# Finding the share of Cl replaced by Br that gives RbCl (rock salt) the wanted maximum zone-centre vibration frequency

We want the share of Cl replaced by Br at which RbCl (rock salt) has a maximum zone-centre vibration frequency of 91.39 cm⁻¹, within 2.00 cm⁻¹. The calculations for this are done with PBEsol in VASP. For this question, the runs are limited to 0, 25, 50, 75 and 100 %. Other settings cannot be computed here.

For a start, we try 25 %, which gives 113.69 cm⁻¹. This value is above the target. With only one run, we cannot yet tell which direction helps, so we try 50 % next and get 105.60 cm⁻¹. A linear estimate based on the last two runs points to about 94 %. At 100 %, the nearest available setting, the result is 90.18 cm⁻¹. This result is within the tolerance, and we are done after three runs.